The task: find the biaxial strain in the (010) plane that gives Cd3TeSe2 (Cmc2_1) a density of 5.69 g/cm³, within 0.01 g/cm³. We calculate with bond-order in LAMMPS 22 Jul 2025. The runs exist for -2, -1, 0, +1 and +2 %, and for no other settings.

Run one uses 0 % and yields 5.83 g/cm³. Physics points the way here: stretching a crystal usually lowers its density. With the value too high, we pick +1 %. The result is 5.76 g/cm³.

We draw a straight line through the last two results. It hits the target near +2.0 %. We run at +2 %, the closest setting, and get 5.69 g/cm³. That is close enough to 5.69 g/cm³, and we stop here after three runs.